The task is to find the share of W replaced by Fe at which the lattice parameter a of TaW (Cmmm) reaches 3.238 Å, within 0.002 Å. This is answered by calculations with PET-OMat-S in UPET 0.3.1. A run may be performed at each of the settings 0, 6.25, 12.5 and 25 %, but at no other setting.

At 12.5 %, the first calculation yields 3.229 Å.

The result lies below the target, and one run alone does not indicate the direction of change. A second run at 6.25 % gives 3.239 Å.

This result is acceptable within the tolerance, which ends the search.